# Screening crystals of space group P1 by band gap

Among 9 crystals of space group P1, one with a band gap of 3.169 eV is sought, within 0.200 eV. The band gap comes from HSE06@PBE runs in GPAW, one candidate after the other. Structures had been relaxed with PBEsol before these calculations. Candidates with their known mean atomic mass:

| candidate | mean atomic mass (u) |
|---|---|
| ZrSi2GeN4O2 | 31 |
| BaSrCd2As4O14 | 44 |
| BaPb2As2O8 | 64 |
| Zn6AlGa2BN8 | 38 |
| SiGeC2O8 | 21 |
| LiMg2Ag3C4O12 | 28 |
| Mg3ZnSi4N8 | 23 |
| Cd4Si2GeSnN8 | 51 |
| SiCO4 | 17 |

Earlier results for crystals of space group P1 suggest that a higher mean atomic mass usually comes with a smaller band gap. The search uses this.

First: SiGeC2O8. Result: 6.804 eV.

Above the target. Cd4Si2GeSnN8 has a higher mean atomic mass, 51 u, and gives 2.182 eV.

A straight line through the last two results puts the target at a mean atomic mass of about 45 u. BaSrCd2As4O14 comes nearest among those left, at 44 u, and gives 4.344 eV.

The search ends here without a match. Going by the results so far and the search rule, the wanted crystal should have a mean atomic mass between 44 u and 51 u. None of the untried candidates falls in that range. The closest result was that of Cd4Si2GeSnN8, at 2.182 eV.